The question here is at which thickness of a film with (001) faces the electron affinity of PbF2 (Pnma) reaches 1.665 eV, within 0.010 eV. We answer it with r2SCAN calculations in VASP. We can run the calculation at 3.8, 7.6, 11.5 and 15.3 Å, and at no other setting.

The first run, at 3.8 Å, gives 1.892 eV. Because the first run already sat at the end of the range and came out too high, every remaining setting lies on one side of it. We therefore continued with 7.6 Å and obtained 1.711 eV. We moved in the right direction, but not far enough. The next run is at 11.5 Å, further on, and gives 1.709 eV. The result moved toward the target without reaching it. Going further, to 15.3 Å, gives 1.669 eV. With this result inside the tolerance, the search is complete. It took four runs in total.

For reference, every run is collected in the following table in the order it was carried out.

| thickness (Å) | electron affinity (eV) |
|---|---|
| 3.8 | 1.892 |
| 7.6 | 1.711 |
| 11.5 | 1.709 |
| 15.3 | 1.669 |